The question is which strain along [0001] under uniaxial stress brings the transverse strain of BaAlGeH (P3m1) to -0.25 %, within 0.03 %. Calculations with PBEsol in VASP 6.6.1 answer it. The set of possible settings is limited to -1.6, -0.8, +0.8 and +1.6 %.

At -1.6 %, the first result is 0.27 %. So far the result is too high. Since a crystal that is stretched in one direction usually shrinks across it, the next setting is -0.8 %. It gave 0.13 %. Fitting a straight line to the last two points puts the target at about +1.37 %. The run at +1.6 %, the nearest option, gives -0.25 %. The result lies within the tolerance. No further runs are needed.